The task: find the biaxial strain in the (001) plane at which Ga4Sb2AsP (Cm) has a mean nearest-neighbour distance of 2.474 Å, to within 0.001 Å. Each run is a MACE-MPA-0 calculation in MACE. Only the settings -3, -2, -1 and 0 % are available for runs.

At −3 %, the first result is 2.458 Å.

The value is too low. Since stretching a crystal usually moves its atoms apart, the next setting to try is −2 %, which gives 2.466 Å.

Draw a straight line through the last two results: it hits the target near −1.0 %. The nearest setting we can use is −1 %, and it gives 2.474 Å.

The result is within the tolerance, so no more runs are needed. The search took three runs.